Calculations at the PET-MAD-S 1.6+D3(BJ) level in UPET are used here to find, one by one, which of 12 point defects in crystals that contain tungsten has a change in volume per atom of 2.3 %, within 0.2 %. From earlier calculations, distance to the site's neighbours is already known for each candidate:

| candidate | crystal structure | defect | mean distance to neighbours (Å) |
|---|---|---|---|
| WTeSe | P6_3mc | P-doped, cell of 24 atoms | 2.418 |
| W2SeS3 | P-3m1 | 16.7% As | 2.596 |
| W3MoTe8 | Pmm2 | Br-doped, cell of 24 atoms | 2.573 |
| WMoS4 | P-6m2 | 25% V | 2.358 |
| W2Se3S | P3m1 | 12.5% Bi | 2.757 |
| WMoTe2Se2 | Imm2 | 12.5% P | 2.418 |
| W4Te3Se5 | P3m1 | 11.1% I | 2.753 |
| WMo3S8 | Pmm2 | As-doped, cell of 24 atoms | 2.549 |
| WMoTe2S2 | P3m1 | P-doped, cell of 24 atoms | 2.421 |
| WMoO4 | P-6m2 | Cr-doped, +2% biaxial strain in the (0001) plane, cell of 24 atoms | 2.048 |
| WSeS | P-6m2 | Te-doped, cell of 24 atoms | 2.709 |
| WS2 | P6_3/mmc | N-doped, +2% biaxial strain in the (0001) plane, cell of 24 atoms | 2.032 |

Among point defects in crystals that contain tungsten, a larger distance to the site's neighbours has mostly gone with a larger change in volume per atom in earlier results, and the choice here follows this. The first candidate is P-doped WTeSe, with a change in volume per atom of -0.7 %. Since the result is too low, W2Se3S with 12.5% Bi is chosen next for its larger distance to the site's neighbours of 2.757 Å, and it gives 4.4 %. Joining the last two results by a straight line gives a distance to the site's neighbours of about 2.617 Å. W2SeS3 with 16.7% As, with 2.596 Å, is nearest among those left and yields 2.3 %. The search is complete after three runs, since this crystal meets the target.